Volume per atom among crystals that contain iridium

Among 13 crystals that contain iridium, one with a volume per atom of 15.337 Å³, within 0.100 Å³, was sought. Candidates were calculated one after another with r2SCAN, using VASP 6.6.1. The candidates are listed below with their known mean atomic mass.

| candidate | structure | mean atomic mass (u) |
|---|---|---|
| Ni3IrSi2Ge2 | Pm | 71.2 |
| Pt5Ir4 | I4/mmm | 193.8 |
| IrMo | CsCl type | 144.1 |
| IrPb | NiAs type | 199.7 |
| Al12CuAgIr2 | P3m1 | 55.0 |
| MgIr2Si | Heusler | 109.2 |
| TiPtIr2Si4 | Pm | 92.5 |
| NbIr | Pmma | 142.6 |
| Ni3IrSi8 | P4/mmm | 49.4 |
| Pd3Pt2IrGe3 | Pm | 124.4 |
| IrRu2MoO8 | Pm | 51.5 |
| NiIrSiGe | Pmm2 | 87.9 |
| NiPd2IrGe2 | P-4m2 | 101.5 |

The search was guided by a trend seen earlier for crystals that contain iridium: where the mean atomic mass was higher, the volume per atom was mostly larger as well.

The calculation for IrRu2MoO8, the starting candidate, gave 10.745 Å³.

A candidate with a higher mean atomic mass was needed because the result was too low. IrMo, with 144.1 u, gave 15.322 Å³.

As this crystal met the target of 15.337 Å³, it was taken as the result of the search.